## Finding a target minimum direct gap among crystals that contain beryllium

We search 14 crystals that contain beryllium for a minimum direct gap of 4.5 eV, within 0.3 eV. Each candidate is calculated in turn with HSE03 in VASP 6.6.1. A separate relaxation with PBEsol gave the crystal structures used here. For all candidates, the mean atomic mass is known in advance. It is given below.

```
candidate   structure  mean atomic mass (u)
BaBeTe2          P3m1                100.39
Zn2Be2SeS3       P3m1                 40.49
KBeSb        P6_3/mmc                 56.62
Be3CdSeS3         R3m                 39.32
ZnBeSe2          P3m1                 58.08
BaBeS2           P3m1                 52.62
Zn3BeSeS3        P3m1                 47.54
VBe2BO6            R3                 17.58
Be2CdS3         I-4m2                 37.77
LiBeSb         P6_3mc                 45.90
BeO          wurtzite                 12.51
BaBeSe2          P3m1                 76.07
BeSO4             I-4                 17.51
BeWO4           F-43m                 42.81
```

Among crystals that contain beryllium, earlier results link a higher mean atomic mass to a smaller minimum direct gap in most cases. This guides the search. For BaBeTe2, the first candidate, the minimum direct gap is 1.6 eV. This is too low. So a crystal with a lower mean atomic mass is next: BaBeSe2, with a mean atomic mass of 76.07 u. It gives 2.2 eV. The value falls short of the target. A lower mean atomic mass is called for. KBeSb has 56.62 u and gives 1.7 eV. For KBeSb, the value moved away from the target, contrary to the rule of thumb. The mean atomic mass alone does not decide the result. We continue. Since the result is too low, Be2CdS3 comes next. Its mean atomic mass of 37.77 u is lower. The calculation gives 3.6 eV. Since the result is too low, BeSO4 comes next. Its mean atomic mass of 17.51 u is lower. The calculation gives 8.9 eV. The result is too high. We turn to a higher mean atomic mass and choose VBe2BO6 (17.58 u). It yields 4.3 eV. The crystal matches the target within the tolerance. The search ends.